Screening crystals of space group P31m for a desired band gap

Calculations with PBE0@PBE in GPAW 26.7.0 are made for one candidate after another, to find which of 13 crystals of space group P31m has a band gap of 1.92 eV within 0.07 eV. The crystal structures had been relaxed beforehand with a different method, PBE. The table below gives the known mean atomic mass of every candidate.

\begin{tabular}{lr}
\hline
candidate & mean atomic mass (u) \\
\hline
Li3Al2GaO6 & 20.0 \\
MgZn5O6 & 37.3 \\
Mg3Cd3SeS5 & 54.1 \\
Al2GaB3P3N3 & 24.3 \\
Al3Ga2InP6 & 43.4 \\
AlGa5N6 & 38.3 \\
Al5GaAs6 & 54.5 \\
Al2In3BN6 & 41.1 \\
Mg5CdTe5Se & 79.2 \\
Li3AlGa2O6 & 23.6 \\
Cd6TeSe2S3 & 88.0 \\
Cd6Te5Se & 116.0 \\
Al5GaSb6 & 77.9 \\
\hline
\end{tabular}

For crystals of space group P31m, previous results indicate that the band gap is mostly smaller where the mean atomic mass is higher. Candidates are chosen accordingly.

The search begins with Li3AlGa2O6. Its band gap is calculated as 3.41 eV. The result exceeds the target, so the search turns to a higher mean atomic mass. With Al5GaSb6, whose mean atomic mass is 77.9 u, the value is 1.91 eV. The crystal therefore meets the requirement, and the search stops after two runs.